### Finding the pressure that gives MnHgSeS (P3m1) a set lattice parameter c

Task: find the pressure at which the lattice parameter c of MnHgSeS (P3m1) reaches 6.6457 Å within 0.0030 Å, using PBEsol calculations in VASP. The calculations can be run at 0, 0.5, 1 and 2 GPa and at no other setting.

First, at 0 GPa, the result is 6.7050 Å.

Value too high. Since pressure usually shortens the lattice parameters, next: 1 GPa, giving 6.6737 Å.

A straight line through the last two runs reaches the target near 1.89 GPa. The nearest available setting, 2 GPa, gives 6.6463 Å.

The target of 6.6457 Å is met within the tolerance, and the search stops here.